The task is to find which of 10 crystals that contain gallium has a maximum zone-centre phonon frequency without LO shift of 732.55 cm⁻¹, to within 20.00 cm⁻¹. The maximum zone-centre phonon frequency without LO shift is calculated for one candidate at a time with PET-MAD-S 1.6+D3(BJ) in UPET 0.3.1. For each candidate, the volume per atom from previous calculations is tabulated below.

| candidate | structure | volume per atom (Å³) |
|---|---|---|
| AlGaO3 | R-3 | 9.01 |
| GaInTe3 | Cmc2_1 | 31.80 |
| GaTe | R3m | 30.25 |
| GaB7P4N4 | Pmm2 | 12.66 |
| Ga2SeS | R3m | 22.83 |
| Ga3In3Sb2P4 | Cm | 25.24 |
| Ga4TeSe2S | R3m | 24.91 |
| GaIn3Se2S2 | P3m1 | 26.54 |
| AlGaSbP | R3m | 24.11 |
| YGa4InN6 | Cm | 12.78 |

For crystals that contain gallium, previous results indicate that the maximum zone-centre phonon frequency without LO shift is mostly lower where the volume per atom is larger. The choice of the next candidate follows this trend. The first candidate is Ga3In3Sb2P4, with a maximum zone-centre phonon frequency without LO shift of 352.69 cm⁻¹. This is below the target, so a crystal with a smaller volume per atom was chosen next: YGa4InN6, whose volume per atom is 12.78 Å³. It gives 720.95 cm⁻¹. This crystal fits the target, and the search stops here.